The strain along [110] under uniaxial stress required for the volume per atom of ScSe (rock salt) to reach 19.674 Å³, within a tolerance of 0.007 Å³, is located by a series of PBEsol runs in the unnamed code. The accessible settings were limited to -0.75, 0, +0.75 and +1.5 %, and no intermediate values were considered.

The first run, at 0 %, gives 19.625 Å³. The current value was too low. Given that stretching a crystal usually gives it more volume, a run at +1.5 % was carried out, and 19.716 Å³ was found. Linear estimation based on the last two runs gives a setting of about +0.81 %. The run at +0.75 %, the closest available, results in 19.671 Å³. The tolerance is therefore satisfied, and the search was completed after three runs.